Screening crystals with the wurtzite structure by band gap

A band gap of 1.1 eV, to within 0.1 eV, is wanted from among 11 crystals with the wurtzite structure. The band gap is worked out in Elk 10.4.9 with PW91, one crystal at a time. The structures used here were relaxed in advance at the PBEsol level.

The table lists the mean atomic mass of each candidate, which is already known.

| candidate | mean atomic mass (u) |
|---|---|
| MgSe | 51.64 |
| HgSe | 139.78 |
| GaP | 50.35 |
| CdSe | 95.69 |
| CdS | 72.23 |
| MgO | 20.15 |
| GaSb | 95.74 |
| GaAs | 72.32 |
| CdTe | 120.00 |
| AlN | 20.49 |
| BP | 20.89 |

In earlier results for crystals with the wurtzite structure, the band gap was mostly smaller where the mean atomic mass was higher. This rule, limited to crystals with the wurtzite structure, informs the selection. First candidate: MgSe. It gives 2.6 eV. Above the target, so the search moves to a higher mean atomic mass. CdSe, with 95.69 u, gives 0.6 eV. Since the value is too low, GaAs is chosen for its lower mean atomic mass of 72.32 u. Its result is 0.4 eV. Against the rule of thumb, GaAs ends up further from the target. Clearly mean atomic mass is not the only factor. The search goes on. Since the value is too low, CdS is chosen for its lower mean atomic mass of 72.23 u. Its result is 1.2 eV. This crystal is the one sought. The search is complete after four runs.